Which of 11 crystals of space group R3 has a band gap of 2.48 eV, within 0.20 eV? To find out, we calculate the band gap with r2SCAN in GPAW, one candidate at a time. Keep in mind that a different method, PBE, was used to relax the crystal structures before these calculations were done.

We do not need to calculate the mean atomic mass, because it is already known for all candidates, and the table lists it.

| candidate | mean atomic mass (u) |
|---|---|
| Al3BiO6 | 38.59 |
| ScMn2BiO6 | 45.98 |
| Hf3Ge3N8 | 61.82 |
| Li2NbSbO6 | 32.45 |
| LuSc2AlO6 | 38.79 |
| Al4Ni3Pt | 59.89 |
| CaSc2HfO6 | 40.45 |
| CaSc2TiO6 | 27.39 |
| AlGaIn2O6 | 42.23 |
| CaSc2ZrO6 | 31.72 |
| Cd2GeSnO6 | 51.22 |

Among crystals of space group R3, earlier results show that the band gap is mostly smaller when the mean atomic mass is higher. This guided which candidate we tried.

Our first choice is Cd2GeSnO6, with a calculated band gap of 1.17 eV.

Since we are below the target, we look for a lower mean atomic mass. For AlGaIn2O6 it is 42.23 u, and the result is 2.61 eV.

The calculation for AlGaIn2O6 gives 2.61 eV, which meets the target. We needed two runs in all.